# Screening crystals of four elements for a given electronic permittivity

Target: an electronic permittivity of 7.6, within 0.2. Candidates: 9 crystals of four elements. Each is calculated in turn with PBE in the unnamed plane-wave code.

Band gap for each candidate, from earlier calculations:

\begin{tabular}{lr}
\hline
candidate & band gap (eV) \\
\hline
Ba3CaNb2O9 (P-3m1) & 2.857 \\
Na2CuAgI4 (P-42m) & 1.762 \\
Al3GaB2N6 (Cm) & 3.949 \\
Al5In3As2P6 (C2) & 1.603 \\
ZnPbTeSe (R3m) & 0.944 \\
SiGe3Sn2N8 (R-3m) & 1.470 \\
Al3Ga2InN6 (P1) & 2.232 \\
Ba2CaTeO6 (I4/m) & 3.105 \\
Si3Ge2SnN8 (Pm) & 2.368 \\
\hline
\end{tabular}

For crystals of four elements, earlier results indicate that the electronic permittivity is mostly lower where the band gap is larger. The search uses this to decide which candidate to try. Al3Ga2InN6 is calculated first. It gives 5.5. Below the target. A smaller band gap is needed, so SiGe3Sn2N8 comes next, with 1.470 eV. Its result is 7.5. This is the one that was looked for, with the target of 7.6 met.